### A target longitudinal speed of sound among crystals of space group P2_1/c

The question is which of 15 crystals of space group P2_1/c reaches a longitudinal speed of sound of 3.665 km/s, to within 0.100 km/s. Each candidate is calculated in turn using PET-OMAD-S in UPET 0.3.1. The table below lists the volume per atom of every candidate, taken from earlier calculations.

| candidate | volume per atom (Å³) |
|---|---|
| TaInSe2S2 | 21.1 |
| PdPtTe4 | 23.8 |
| Pt2SiGe | 15.5 |
| PdSeS | 20.2 |
| TiMoN | 11.9 |
| MgBeTe4 | 25.2 |
| Pt5Te4 | 21.5 |
| Pd2SiGe | 15.2 |
| MgBeSe4 | 19.2 |
| HfS2 | 19.4 |
| MgBeS4 | 16.0 |
| Ag2Te | 21.9 |
| PdPtAs4 | 17.9 |
| Ca2ZrSnS6 | 21.6 |
| OsP4 | 15.3 |

For crystals of space group P2_1/c, earlier results show that a larger volume per atom mostly goes with a lower longitudinal speed of sound, and the choice of candidates followed this trend.

For the first candidate, Pt2SiGe, the result is 4.367 km/s. Because this is too high, we move to a larger volume per atom and calculate PdPtAs4, whose volume per atom is 17.9 Å³. This gives 4.854 km/s. The result of PdPtAs4 goes against the rule of thumb and lies further from the target, so the volume per atom does not explain everything. The search continues. Since the value is too high, the next candidate is Pt5Te4, with a larger volume per atom of 21.5 Å³. Its result is 3.687 km/s. This crystal meets the target within the tolerance, which ended the search after three runs.